Which of 12 crystals that contain sulfur has a transverse speed of sound of 1.80 km/s, within 0.08 km/s? The transverse speed of sound is calculated with MACE-MPA-0 in MACE, one candidate at a time. Earlier calculations provide the volume per atom of each candidate, as listed below.

| candidate | structure | volume per atom (Å³) |
|---|---|---|
| Ge4Te3S | Pm-3m | 25.536 |
| BaSnSO6 | F-43m | 12.886 |
| Lu2ZnS4 | spinel | 22.707 |
| Ge4TeS3 | Pm-3m | 22.063 |
| K2TlBi3S6 | C2/m | 27.976 |
| NaAg3Ge2S6 | P1 | 23.854 |
| HfSn3Se4S4 | R3m | 25.924 |
| CaRhSO2 | P4/mmm | 15.721 |
| FeSeS | Pmn2_1 | 14.804 |
| Mg2Pb3SeS4 | R3m | 23.960 |
| EuZrSO2 | P4/mmm | 18.017 |
| Cd2Sn4Se3S3 | P2/m | 25.117 |

For crystals that contain sulfur, earlier work suggests a general tendency: where the volume per atom is larger, the transverse speed of sound is mostly lower. The search makes use of this.

The first candidate is EuZrSO2, whose transverse speed of sound comes out as 2.86 km/s. The last result lies above the target, which points to a crystal with a larger volume per atom. Cd2Sn4Se3S3, at 25.117 Å³, produces 1.79 km/s. That matches the target of 1.80 km/s, so this crystal is the one being looked for.